Using PBEsol in VASP, we calculate the lattice parameter a of HfVSiC (R3m) at several values of the pressure until it reaches 3.08 Å, within 0.01 Å. Here the available settings are 0, 5, 10 and 20 GPa, and results exist for no others.

Starting at 20 GPa, the result is 2.98 Å.

As the value we have is too low, we use the fact that pressure usually shortens the lattice parameters to decide where to go next. This points to 5 GPa, for which the calculation gives 3.05 Å.

On a straight line through the last two points, the target lies at about -1.4 GPa. The closest setting we can use is 0 GPa, and there the result is 3.08 Å.

The result agrees with 3.08 Å to within the tolerance, and no further runs are needed.

Each run mentioned above appears once in the table that follows, in the order it was done.

```json
[
  {"pressure (GPa)": 20, "a (Å)": 2.98},
  {"pressure (GPa)": 5, "a (Å)": 3.05},
  {"pressure (GPa)": 0, "a (Å)": 3.08}
]
```